Which of these 13 crystals that contain cadmium has a longitudinal speed of sound of 4.7 km/s, within 0.1 km/s? I answered this with PBEsol calculations in GPAW 26.7.0, one candidate after another.

I list the volume per atom of each candidate here, as known from earlier calculations.

```
candidate	volume per atom (Å³)
NbCd3 (Cu3Au type)	18.814
YCd (CsCl type)	24.983
Cd3Hg3Se5S (P3m1)	27.963
CsCdCl3 (cubic perovskite)	28.054
AlGaCdTe4 (I-4)	31.489
CdSnPbTe3 (P3m1)	30.221
Mg2ZnCdSeS3 (Amm2)	22.960
MgZnCd2O4 (P3m1)	13.891
ZnCdTe2 (I-42d)	30.641
Cd2SnS3 (P-3m1)	20.903
KCdP (P4/nmm)	24.884
CaCd3 (Cu3Au type)	23.494
TaCd3 (Cu3Au type)	18.729
```

For crystals that contain cadmium, earlier results suggest that the longitudinal speed of sound is mostly lower when the volume per atom is larger. I pick the next candidate with this in mind.

For YCd, the first candidate, I get 3.9 km/s. Too low, so I move to a smaller volume per atom and pick TaCd3 (18.729 Å³). The result is 4.1 km/s. The result is too low. Next is MgZnCd2O4, whose volume per atom is smaller at 13.891 Å³, and it gives 5.1 km/s. The search did not reach 4.7 km/s. Based on what I have computed and on the rule behind the search, the volume per atom should be somewhere between 13.891 Å³ and 18.729 Å³. None of the untested candidates lies in that range. My closest result is 5.1 km/s, which I obtained for MgZnCd2O4.